### Finding the strain along [100] under uniaxial stress at which TaSiGe (Fdd2) reaches a given volume per atom

The question is this. At which strain along [100] under uniaxial stress does the volume per atom of TaSiGe (Fdd2) reach 15.28 Å³, within 0.01 Å³? Calculations with PBEsol in SIESTA 5.4.2 will answer it. Only the settings 0, +0.5, +1 and +1.5 % can be computed. Values between them are not available.

The first setting is 0 %. It gives 15.23 Å³. The current value is too low. We recall that stretching a crystal usually gives it more volume. This points to +1 % as the next setting, and the calculation gives 15.32 Å³. Drawing a straight line through the last two points, we expect the target near +0.56 %. The run at +0.5 %, the nearest setting, gives 15.28 Å³. This lies within the tolerance of the target, so the search ends.

The table gives every run from the steps above. Rows follow the order of calculation.

\begin{tabular}{lr}
\hline
strain (\%) & volume per atom (Å³) \\
\hline
0 & 15.23 \\
1 & 15.32 \\
0.5 & 15.28 \\
\hline
\end{tabular}